This report tracks a search for the biaxial strain in the (001) plane that brings the volume per atom of PtGe (Pnma) to 16.42 Å³ within 0.02 Å³, using r2SCAN in VASP 6.6.1. Only the settings -0.8, 0, +0.8 and +1.6 % are available for runs.

The first run, at +1.6 %, gives 16.67 Å³.

So far the result is too high, and stretching a crystal usually gives it more volume. The search therefore moves to 0 %, giving 16.42 Å³. This is within tolerance of the target, so the search ends.